Target: volume per atom of TiCl2F2 (Cmmm) at 22.650 Å³ ± 0.090 Å³. Variable: share of Cl replaced by Br. Method PET-MAD-S 1.6+D3(BJ), program UPET 0.3.1. Runs are available only at 0, 33.3, 66.7, 83.3 and 100 %.

First run at 83.3 % gives 24.110 Å³.

Too high. One run does not show the direction, so a second run at 100 %: 24.340 Å³.

Further from the target after the last step. Other side, at 33.3 %, gives 23.212 Å³.

Estimate by straight line: 0 %. Next run at 0 %: 22.617 Å³.

This is within the tolerance around the target of 22.650 Å³, so the search ends here after four runs.

The runs so far are listed below in chronological order.

```
share replaced (%)  volume per atom (Å³)
83.3                              24.110
100                               24.340
33.3                              23.212
0                                 22.617
```